Tuning the volume per atom of TaNb5N6 (P-6m2): a search over biaxial strain in the (0001) plane

The volume per atom of TaNb5N6 (P-6m2) is calculated at several values of biaxial strain in the (0001) plane with MACE-MPA-0 in MACE, until it reaches 11.16 Å³ to within 0.02 Å³. The settings open to calculation are limited to -1.2, 0, +1.2 and +2.4 %.

The initial calculation, at 0 %, returns 10.86 Å³. At this stage the result is too low. It is known that stretching a crystal usually gives it more volume, so the search moved to +1.2 %, which gave 11.01 Å³. On a linear estimate from the two latest runs, the target lies near +2.4 %. The nearest setting is +2.4 %, giving 11.17 Å³. The result is within the tolerance, and no further runs are needed.

Each calculation mentioned above appears in the following table, ordered as it was run.

| strain (%) | volume per atom (Å³) |
|---|---|
| 0 | 10.86 |
| 1.2 | 11.01 |
| 2.4 | 11.17 |